Let us find the biaxial strain in the plane normal to [001] at which GaS (P6_3/mmc) reaches a minimum direct gap of 1.65 eV, to within 0.04 eV. We try settings one at a time, calculating each with the unnamed plane-wave code at the PBEsol level. The available settings are limited to -2.89, -2.05, 0 and +0.85 %.

At 0 %, the first calculation gives 1.73 eV. The value is above the target, but a single run does not show the direction. A second run at −2.05 % gives 2.24 eV. The direction was wrong, so the next setting is +0.85 %, on the other side. The result is 1.53 eV. The search ends without a match. The target of 1.65 eV falls between 0 % and +0.85 %, two neighbouring settings, and neither is close enough. The better of them is 0 %, at 1.73 eV. A straight line between their results crosses the target at about +0.34 %.